A maximum lasting d-shell moment of 1.73 μB, to within 0.07 μB, is sought among 12 crystals of four elements. Each candidate in turn is calculated with PBEsol+DMFT in w2dynamics. Each structure had first been relaxed with r2SCAN. The calculations assume a paramagnet at 600 K.

Values of the maximum instantaneous d-shell moment for all candidates, obtained in earlier calculations, are collected in the table below.

| candidate | structure | max. instantaneous moment of a d shell (μB) |
|---|---|---|
| Al3W2MoO12 | C2/m | 1.611 |
| Ta2NbWSi4 | Pmm2 | 1.721 |
| TiNiSiGe | Pmn2_1 | 1.639 |
| ZrTaCo4Si4 | Cmmm | 1.342 |
| Mg2CrMoN4 | P-3m1 | 1.872 |
| Sr4TiRuO8 | Cmmm | 2.023 |
| BaSrNi6O8 | Immm | 1.878 |
| NbW2CN2 | Cm | 1.587 |
| HfTiSi3Ge | C2 | 1.621 |
| Mn8Co4Si3Ge | P-43m | 3.175 |
| Co3PdSi3Ge | R3 | 1.336 |
| Sr2ZrRuO6 | I4/m | 2.043 |

For crystals of four elements, previous results indicate that the maximum instantaneous d-shell moment and the maximum lasting d-shell moment tend to rise together, a larger maximum instantaneous d-shell moment mostly accompanying a larger maximum lasting d-shell moment. The next candidate is chosen with this in mind.

The first calculation, for Ta2NbWSi4, yields 0.08 μB. The result is below the target, which points to a crystal with a larger maximum instantaneous d-shell moment. Sr2ZrRuO6, whose maximum instantaneous d-shell moment is 2.043 μB, gives 1.69 μB. The crystal sought has therefore been found, after two runs.